Finding the share of Al replaced by In that gives MgAlPO5 (P2_1/c) a wanted formation energy

For MgAlPO5 (P2_1/c), we look for the share of Al replaced by In that brings the formation energy to -2.341 eV/atom, within 0.030 eV/atom. Each setting is calculated with PBEsol, using the unnamed code. Only the following settings can be run: 0, 25, 50, 75 and 100 %.

Run 1 is at 0 %. It gives -2.767 eV/atom. Next run: 50 %, which gives -2.489 eV/atom. It was chosen because the first run used a setting at one end of the range and gave too low a value, so all remaining candidates lie on one side. A straight line through the last two runs reaches the target at about 77 %. The nearest available setting is 75 %, which gives -2.355 eV/atom. This is within the tolerance, so the search stops here.